Which of 13 crystals of space group R3m has a shear modulus of 63 GPa within 2 GPa is determined by SevenNet-l3i5 calculations in SevenNet 0.13.0, one candidate at a time. Earlier calculations give the mean nearest-neighbour distance of each candidate, listed below.

| candidate | mean nearest-neighbour distance (Å) |
|---|---|
| In5Sb4As | 2.82 |
| Al2CO | 1.93 |
| CaHfO2F2 | 2.16 |
| Al8SbAs3P4 | 2.42 |
| Zn5Cd2SeS6 | 2.40 |
| Y2Sc2InN5 | 2.35 |
| Ti2GaN | 2.26 |
| Mg3ScGaO6 | 1.99 |
| AlBAs2 | 2.22 |
| CdGeN2 | 1.95 |
| MgCd3Se3S | 2.62 |
| InTlSeS | 2.87 |
| Hf4CrCN4 | 2.22 |

The choice is guided by earlier results for crystals of space group R3m: where the mean nearest-neighbour distance is larger, the shear modulus is mostly lower. We start with AlBAs2, which gives 33 GPa. Too low, so we move to a smaller mean nearest-neighbour distance: Al2CO, with 1.93 Å, gives 62 GPa. The result meets the target of 63 GPa within tolerance, and the search ends with this crystal after two runs.